The aim here is to find the share of Te replaced by I at which the lattice parameter c of PdTe2 (CdI2 type) reaches 5.375 Å, to within 0.010 Å. This was done with calculations using r2SCAN in the unnamed plane-wave code. The calculations were limited to the settings 0, 5.56, 8.33 and 16.67 %. Any answer therefore refers to one of these values rather than to a point in between.

The first run, at 16.67 %, gives 5.471 Å. The first run used the setting at one end of the available range, and the value it gave was too high. This meant that only the settings on one side of it were left to try, so the next run used 8.33 %, which gave 5.375 Å. This lies close enough to the target of 5.375 Å, and the search was therefore stopped after two runs.